The aim is to find, among 13 films that contain arsenic, one with an ionisation energy of 4.35 eV, within 0.04 eV. We calculate the ionisation energy for one candidate at a time with LDA in Quantum ESPRESSO 7.5. All geometries were relaxed with PBEsol first, and the values here were calculated on those.

The band gap of every candidate is already known from earlier calculations:

| candidate | crystal structure | film | band gap (eV) |
|---|---|---|---|
| Ga3SbAs2(10-10) | – | 10 Å, Sb at the surface | 0.161 |
| Al2Ga4Sb3As3(11-20) | – | 8 Å, Sb at the surface | 0.427 |
| ZnGeAsP(11-20) | R3m | 7.8 Å | 0.353 |
| In2SbAs(110) | – | 9 Å, Sb at the surface | 0.502 |
| Ga3As2P(10-10) | – | 10 Å, P at the surface | 1.000 |
| AlGa4As4P(100) | I-4m2 | 8.0 Å | 0.935 |
| NaAsBrF5(001) | – | 8 Å, Br at the surface | 2.736 |
| In2AsP(110) | – | 9 Å, P at the surface | 0.792 |
| Al5SbAs4(11-20) | R3m | 8.2 Å | 0.872 |
| Al5As3P2(100) | I-4m2 | 7.9 Å | 1.081 |
| GaAs(10-10) | – | 10 Å, As at the surface | 0.877 |
| GaIn2As3(11-20) | P3m1 | 8.4 Å | 0.845 |
| AlBAsN(11-20) | R3m | 9.8 Å | 0.662 |

The choice is guided by earlier results for films that contain arsenic, where the ionisation energy is mostly higher when the band gap is larger. First up is Al5SbAs4(11-20). Its ionisation energy comes out at 5.36 eV. The result is above the target, so the next candidate should have a smaller band gap. Ga3SbAs2(10-10), with 0.161 eV, comes out at 4.34 eV. This is the crystal the search was after, found after two runs.